This search goes through 13 films with (11-20) faces looking for a work function of 4.17 eV within 0.03 eV. The work function of each candidate comes from a separate WC calculation in SIESTA 5.4.2. Earlier calculations give the mean nearest-neighbour distance of all candidates, collected in the following table.

\begin{tabular}{lrrr}
\hline
candidate & crystal structure & film & mean nearest-neighbour distance (Å) \\
\hline
Bi(11-20) & R-3m & 13.7 Å & 3.052 \\
NiRu(11-20) & R-3m & 3.9 Å & 2.406 \\
MgGeSb2(11-20) & P3m1 & 6.6 Å & 2.681 \\
Si2GeC(11-20) & P3m1 & 8.5 Å & 2.020 \\
GaInBi2(11-20) & R-3m & 8.5 Å & 2.988 \\
BaAgAs(11-20) & P6\_3/mmc & 6.8 Å & 2.813 \\
CuBi(11-20) & NiAs type & 11.1 Å & 2.665 \\
Al2NiAg(11-20) & R-3m & 8.4 Å & 2.504 \\
LuScBiSb(11-20) & R3m & 8.6 Å & 2.907 \\
Si3C(11-20) & R3m & 9.9 Å & 2.016 \\
ZnSnTeC(11-20) & R3m & 5.7 Å & 2.112 \\
NiAuPdSn(11-20) & P3m1 & 4.0 Å & 2.512 \\
MgZn2N2(11-20) & P-3m1 & 5.0 Å & 2.055 \\
\hline
\end{tabular}

Previous results for films with (11-20) faces show work function mostly decreasing as mean nearest-neighbour distance increases, so the candidates are chosen with that in mind.

First up is Si3C(11-20). The calculation gives a work function of 4.64 eV. Above target. Going to a larger mean nearest-neighbour distance, we calculate Al2NiAg(11-20) (2.504 Å) and get 4.12 eV. A straight line through the last two results puts the target at a mean nearest-neighbour distance of about 2.457 Å. Of the candidates left, NiRu(11-20) comes nearest with 2.406 Å, and it gives 4.19 eV. This crystal meets the target within the tolerance. The search took three runs in total.